Calculations with PET-OMat-S in UPET were used to find the pressure that brings the mean nearest-neighbour distance of Sc3In2N5 (Immm) to 2.245 Å within 0.003 Å. Calculations are available only at 0, 5, 10 and 20 GPa.

At 0 GPa, the first calculation yields 2.265 Å. Because pressure usually brings the atoms closer together and the present value is too high, setting 10 GPa was taken next. It gave 2.229 Å. From a straight line through the previous two runs, the target is expected at about 5.6 GPa. The next run was therefore made at 5 GPa and gives 2.246 Å. The result agrees with the target of 2.245 Å within the tolerance, so no further runs were made.